Biaxial strain in the (0001) plane as a control of the mean nearest-neighbour distance in ScAuGe (P6_3mc)

This section locates, by PET-OMAD-S calculations in UPET 0.3.1, the biaxial strain in the (0001) plane for which the mean nearest-neighbour distance of ScAuGe (P6_3mc) equals 2.6380 Å within 0.0020 Å. Calculations are available only at -1, -0.5, 0, +0.5 and +1 %.

At 0 %, the first calculation yields 2.6580 Å.

It is known that stretching a crystal usually moves its atoms apart. As the result was too high, the search moved to -0.5 % and obtained 2.6483 Å.

A straight line through the last two runs reaches the target at about -1.03 %. The nearest available setting, -1 %, gives 2.6388 Å.

The target of 2.6380 Å is thus met within the tolerance, and the search stops here.

In order of execution, the runs are as follows.

| strain (%) | mean nearest-neighbour distance (Å) |
|---|---|
| 0 | 2.6580 |
| -0.5 | 2.6483 |
| -1 | 2.6388 |